Finding the share of Zn replaced by Co that gives ZnS (zinc blende) a chosen gap between filled and empty levels

For ZnS (zinc blende), we look for the share of Zn replaced by Co at which the gap between filled and empty levels equals 0.9 eV within 0.1 eV. Each run uses vdW-DF-C09 in SIESTA. All structures enter these calculations after a prior relaxation with HSE06. The calculations cover only the settings 0, 6.25, 12.5 and 25 %.

The first run, at 0 %, gives 2.2 eV. With the first run at the outermost setting and its value too high, all remaining settings lie on a single side. The calculation therefore continues with 6.25 %, which yields 0.9 eV. The result is close enough to the target of 0.9 eV, so no further run is needed.